The question here concerns YNi2B2C (I4/mmm): what biaxial strain in the (001) plane brings its mean nearest-neighbour distance to 1.8485 Å, give or take 0.0007 Å? Calculations with MACE-MPA-0, carried out in MACE, provide the answer. In answering it, we can draw only on calculations at -3, -2, -1 and 0 %, the settings at which runs are possible.

A first calculation at 0 % returns 1.8583 Å.

The result up to this point is too high. It is known that stretching a crystal usually moves its atoms apart, so the setting has to be shifted accordingly, and with −2 % the calculation gives 1.8490 Å.

At −2 % we obtain 1.8490 Å, close enough to 1.8485 Å, so the search is complete after two runs.